The task is to find which of 12 crystals that contain lithium has a maximum zone-centre phonon frequency without LO shift of 389 cm⁻¹, to within 20 cm⁻¹. The maximum zone-centre phonon frequency without LO shift is calculated for one candidate at a time with PET-MAD-S 1.6 in UPET. The volume per atom of each candidate is known from earlier calculations and is listed below.

```
candidate,structure,volume per atom (Å³)
Rb2LiRhF6,P-3m1,15.3
LiGaS2,P3m1,20.0
LiYF4,R-3m,12.6
Li2CdSn,Heusler,18.4
Li2Pb,antifluorite,23.8
NaLiNb2O4,P-3m1,10.2
Li2AlIn,Heusler,17.3
Cs2LiInI6,P4/mmm,42.7
LiGaPdCl6,P-31c,19.9
LiGePO4,I-4,13.5
LiAg3Br4,C2/m,23.4
LiPSe2,Cm,20.6
```

Past results for crystals that contain lithium suggest that a larger volume per atom mostly means a lower maximum zone-centre phonon frequency without LO shift, and this is used to guide the search.

NaLiNb2O4 was calculated first and gives 652 cm⁻¹.

Being too high, this points towards a larger volume per atom. The candidate LiGaS2, with a volume per atom of 20.0 Å³, gives 458 cm⁻¹.

The last two results, joined by a straight line, point to a volume per atom of about 23.5 Å³. LiAg3Br4, with 23.4 Å³, is the closest remaining candidate and gives 223 cm⁻¹.

From the last two results, a linear estimate puts the target at a volume per atom of roughly 21.0 Å³. Among those left, LiPSe2 is nearest with 20.6 Å³. It yielded 401 cm⁻¹.

This crystal meets the requirement, and no further candidates need checking.